### Finding the share of Ga replaced by Al at which Ga3InSb2AsP (Cm) reaches a target band gap

At which share of Ga replaced by Al does the band gap of Ga3InSb2AsP (Cm) reach 0.372 eV, within 0.040 eV? Runs with PBEsol in the unnamed code answer this. The available settings are 0, 33.3, 66.7 and 100 %. No other setting can be run.

First, 66.7 %: the run gives 0.566 eV. That lies above the target. To find the direction, a second run is made at 100 %, and it gives 0.727 eV.

A straight line through the last two runs reaches the target at about 27 %. The nearest available setting, 33.3 %, gives 0.369 eV. That result is within the tolerance, and the search stops after three runs.